Finding the pressure at which MgSnO2 (P4mm) reaches a target minimum direct gap

The question addressed here is which pressure brings the minimum direct gap of MgSnO2 (P4mm) to 1.79 eV, to within 0.01 eV, and it is answered by a series of LDA calculations with VASP 6.6.1. Within the present set of calculations, the setting can take only the values 0, 1, 2 and 4 GPa, and values in between are not accessible.

At 0 GPa, the starting point of the search, the result is 1.94 eV. With the first run placed at the outermost setting and its result above the target, every remaining candidate lies on one side. The next step is 2 GPa, and it gives 1.79 eV. The run at 2 GPa gives 1.79 eV, which is within the tolerance, so the search is complete after two runs.